# Finding the strain along [1-100] under uniaxial stress that gives Si2GeSn (R3m) a chosen volume per atom

The question now is at which strain along [1-100] under uniaxial stress the volume per atom of Si2GeSn (R3m) reaches 24.27 Å³, to within 0.02 Å³. I answer it with r2SCAN calculations in GPAW 26.7.0. Runs are possible at 0, +0.8, +1.6 and +2.4 %, and at no other settings.

The first run, at +1.6 %, gives 24.52 Å³.
So far the result is too high, and I know that stretching a crystal usually gives it more volume. That points me to +0.8 %. It gives 24.40 Å³.
A linear estimate based on the last two runs points to about -0.07 %. At 0 %, the nearest available setting, the result is 24.28 Å³.
This is close enough to the target of 24.27 Å³, and the search ends after three runs.